Runs in GPAW 26.7.0 with r2SCAN are used to find the share of Te replaced by Se at which the lattice parameter c of ZnCd3Te4 (Amm2) comes to 12.8510 Å, to within 0.0400 Å. The available settings are 0, 25, 50, 75 and 100 %, and no others.

First run at 25 %: the result is 12.6677 Å. That is too low, and one run does not show which way to go. A second run at 50 % gives 12.4208 Å.

A straight line through the two latest points meets the target at roughly 6 %. Next is 0 %, the nearest available, giving 12.8780 Å. This lies close enough to the target of 12.8510 Å, and the search stops after three runs.